We look for the pressure that gives ScAlO3 (C2/c) an effective electron mass of 2.171 mₑ, to within 0.006 mₑ, using TPSS in VASP. We take structures that were relaxed beforehand with r2SCAN, not with the method of these calculations. The setup allows runs at 0, 4, 8 and 12 GPa and at no other settings.

Starting point 12 GPa. Result: 2.049 mₑ. The value from the first run, at an end of the range, is too low. The search therefore continues on the remaining side with 4 GPa, and the result is 2.168 mₑ. This is within the tolerance, so the search stops here.